Selecting a crystal from the crystals of space group R3m by its minimum direct gap

Calculations with VASP 6.6.1 at the PBEsol level were carried out candidate by candidate to find which of 8 crystals of space group R3m has a minimum direct gap of 1.781 eV within 0.070 eV. From earlier calculations, the mean nearest-neighbour distance is available for all candidates. These values are listed below.

```
candidate    mean nearest-neighbour distance (Å)
Al4InP5                                     2.38
ScAlSb2O6                                   1.96
Mg4Cd3Se3S4                                 2.49
Al5Sb3AsP                                   2.52
BaScNbSnO6                                  2.11
MgSnSeS                                     2.74
AgBiS2                                      2.55
Al5In2P7                                    2.39
```

Among crystals of space group R3m, a larger mean nearest-neighbour distance has mostly gone with a smaller minimum direct gap in earlier results, and the choice of candidates is guided by this.

1. The first candidate is BaScNbSnO6, with a calculated minimum direct gap of 2.357 eV.
2. The value lies above the target, and the next candidate, Al4InP5, has a larger mean nearest-neighbour distance of 2.38 Å. It yields 1.962 eV.
3. A linear estimate from the last two results places the target near a mean nearest-neighbour distance of 2.50 Å. The closest remaining candidate is Mg4Cd3Se3S4, with 2.49 Å. It gives 1.203 eV.
4. On a linear estimate, the target should be met at a mean nearest-neighbour distance near 2.41 Å. Al5In2P7, with a mean nearest-neighbour distance of 2.39 Å, is the nearest of the remaining crystals and gives 1.829 eV.

The search therefore ends with this crystal, which is the one that was sought.